Finding the pressure for a target volume per atom in ZnPt2Sn (F-43m)

The question is at which pressure the volume per atom of ZnPt2Sn (F-43m) reaches 15.639 Å³, within 0.060 Å³. Calculations with PET-OMAD-S in UPET 0.3.1 answer it. The only settings that can be computed are 0, 4, 8, 12 and 16 GPa.

We begin with a run at 8 GPa. This gives 15.468 Å³.

The current value is too low. From physics, pressure lowers the volume per atom. The search therefore moves to 4 GPa. This run gives 15.791 Å³.

Settings 4 GPa and 8 GPa sit next to each other in the range. Their results bracket the target of 15.639 Å³. Yet both are outside the tolerance. We report 4 GPa as the closest, with 15.791 Å³. A linear estimate between them gives about 5.9 GPa.